**Reaching a chosen minimum direct gap in YGaIn2N4 (Pm) by adjusting the pressure**

The target is a minimum direct gap of 0.857 eV (within 0.006 eV) for YGaIn2N4 (Pm). Calculations with PBEsol in VASP 6.6.1 locate the required pressure. We considered exclusively the values 0, 1.5, 3 and 6 GPa.

Initially, at 0 GPa, the value is 0.734 eV. Here the first setting, taken from one end of the range, gave too low a result. Consequently, the search moves to 3 GPa, which gives 0.800 eV. A straight line through the last two runs reaches the target near 5.6 GPa. The nearest available setting, 6 GPa, gives 0.861 eV. The result agrees with the target of 0.857 eV within the tolerance, and the search is complete.